Among 10 crystals of space group Pm, we look for a minimum direct gap of 0.423 eV, allowing 0.050 eV. Candidates are calculated one after another with r2SCAN+D3(BJ) in VASP. For each candidate, the mean nearest-neighbour distance is already known from earlier calculations:

| candidate | mean nearest-neighbour distance (Å) |
|---|---|
| Sc3SbTe4Se2 | 2.79 |
| Al2Ga6Te3Se3S2 | 2.45 |
| Bi3SbTe4Se2 | 3.01 |
| Ga3SbTe4Se2 | 2.61 |
| W2SeS3 | 2.42 |
| TaInSe2S2 | 2.52 |
| Ag2C2SN2O | 1.48 |
| Sc2Sb2Te3Se3 | 2.75 |
| WMoSe3S | 2.46 |
| W2Mo2TeSe7 | 2.54 |

Among crystals of space group Pm, a larger mean nearest-neighbour distance has mostly gone with a smaller minimum direct gap in earlier results. We use this to pick candidates.

1. Our first calculation, for Ag2C2SN2O, yields 2.676 eV.
2. The result is above the target. Next is Sc3SbTe4Se2, with a larger mean nearest-neighbour distance of 2.79 Å, giving 0.830 eV.
3. To bring the value down, the search moves to a larger mean nearest-neighbour distance and takes Bi3SbTe4Se2 (3.01 Å), which gives 0.444 eV.

The search ends here, since this crystal is the one that matches 0.423 eV.